The target is a volume per atom of 31.47 Å³, with a tolerance of 0.80 Å³. The candidates are 12 crystals of four elements. The volume per atom comes from PBEsol calculations in VASP 6.6.1, one crystal at a time.

The mean atomic mass is available for all candidates before the search. The list follows.

| candidate | structure | mean atomic mass (u) |
|---|---|---|
| Cs2ZrHfBr6 | P-3m1 | 101 |
| Mg2Be4P3N | Cm | 19 |
| Pd2Pt2SiGe | Pmmm | 117 |
| GeSnSeS3 | P1 | 61 |
| Sr2TaRuO6 | C2/m | 55 |
| La2ScInO6 | P2_1/c | 53 |
| RbGaH8N4 | P4/n | 16 |
| Cs2LiInCl6 | P4/mmm | 60 |
| Mg2Ge2SbAs3 | C2 | 68 |
| GaAgHg2Te4 | I-4 | 136 |
| MgZnCd3O5 | Cm | 51 |
| Ga3InAs3P | Pm | 72 |

Among crystals of four elements, those with a higher mean atomic mass mostly have a larger volume per atom. The search uses this as a guide.

The first candidate is Pd2Pt2SiGe. Its volume per atom comes out at 15.75 Å³. This is too low. A crystal with a higher mean atomic mass is next: GaAgHg2Te4, with 136 u. It gives 32.13 Å³. The crystal meets the target. No further candidates are needed.